Biaxial strain in the (001) plane as a control on the mean nearest-neighbour distance of Cs2BrCl (C2/m)

For Cs2BrCl (C2/m), the goal is a mean nearest-neighbour distance of 3.575 Å within 0.002 Å, and the biaxial strain in the (001) plane that gives it is sought through PBE calculations in GPAW. The available settings were limited to -0.8, 0, +0.8 and +1.6 %.

The search begins at +0.8 %, with a result of 3.591 Å. So far the result is too high, and because stretching a crystal usually moves its atoms apart, the search moves to 0 %. There the calculation gives 3.582 Å. Drawing a straight line through the last two results puts the target at about −0.62 %. Of the available settings, −0.8 % is nearest, and it gives 3.571 Å. None of the settings meets the tolerance. The results for −0.8 % and 0 %, which are neighbours, lie on either side of 3.575 Å. Closest is −0.8 % with 3.571 Å, and linear interpolation between the two places the target near −0.51 %.